For CoCuAu (P3m1), the mean nearest-neighbour distance depends on the pressure. The aim is to find the setting that gives 2.5340 Å within a tolerance of 0.0020 Å, and PBEsol calculations in VASP 6.6.1 are used for this. Calculations can be carried out at the following settings only: 0, 2.5, 5, 7.5 and 10 GPa.

A starting value of 2.5461 Å is obtained at 0 GPa. The next setting is fixed by the observation that pressure usually brings the atoms closer together. As the present value is too high, the run is made at 5 GPa. It gives 2.5230 Å.

A straight-line estimate from the last two runs gives approximately 2.6 GPa. The nearest possible setting, 2.5 GPa, is taken, and a value of 2.5342 Å results. The target of 2.5340 Å is thus met within the tolerance, and the search is complete after three runs.

The runs are collected in the following table, in the order in which they were made.

```json
[
  {"pressure (GPa)": 0, "mean nearest-neighbour distance (Å)": 2.5461},
  {"pressure (GPa)": 5, "mean nearest-neighbour distance (Å)": 2.5230},
  {"pressure (GPa)": 2.5, "mean nearest-neighbour distance (Å)": 2.5342}
]
```